This search covers 15 crystals that contain mercury. We seek a maximum zone-centre phonon frequency without LO shift of 336 cm⁻¹ within 5 cm⁻¹. Each candidate is calculated in turn with PBEsol in Quantum ESPRESSO 7.5. Earlier calculations give the mean nearest-neighbour distance of each candidate:

```
candidate     structure  mean nearest-neighbour distance (Å)
SrHgAsBr           Pmm2                               2.8090
CdHgTeS            P3m1                               2.6051
Cs2HgSe2           Pbam                               2.9214
CdHgSeS            Pmm2                               2.5664
ZnCd2HgS4         P-4m2                               2.4572
MgHg2Te3           P3m1                               2.8075
MgHgS2            P-4m2                               2.4715
Zn3HgSeS3          P3m1                               2.3622
SrHgO2             R-3m                               2.0962
CdHg3TeS3          P3m1                               2.5734
LiHgP      half-Heusler                               2.6244
Hg2IBr             I4mm                               2.6270
LiHg          CsCl type                               2.8244
BaHgF4             R-3m                               2.4432
LiHgN      half-Heusler                               2.3493
```

Earlier results for crystals that contain mercury show that a larger mean nearest-neighbour distance mostly goes with a lower maximum zone-centre phonon frequency without LO shift. This guides the choice.

First, CdHg3TeS3: the maximum zone-centre phonon frequency without LO shift is 274 cm⁻¹. Since the value is too low, we try BaHgF4. Its mean nearest-neighbour distance of 2.4432 Å is smaller. The result is 319 cm⁻¹. By a straight line through the last two points, the target lies near a mean nearest-neighbour distance of 2.3940 Å. We take Zn3HgSeS3, with 2.3622 Å, and obtain 333 cm⁻¹. This crystal is the one sought, and the search stops.